We want to know at which biaxial strain in the (11-20) plane the mean nearest-neighbour distance of Ge5Sn3 (P3m1) comes to 2.546 Å, allowing a deviation of 0.002 Å. Calculations with PBE+D3 in CP2K give the answer. Calculations are available at -3, -2, -1 and 0 % and at no other settings.

As a starting point, we take -1 %. The result is 2.562 Å.

To correct a value that is too high, we use the fact that stretching a crystal usually moves its atoms apart. This leads to -2 %, and the run gives 2.547 Å. This is within the tolerance, so the search ends after two runs.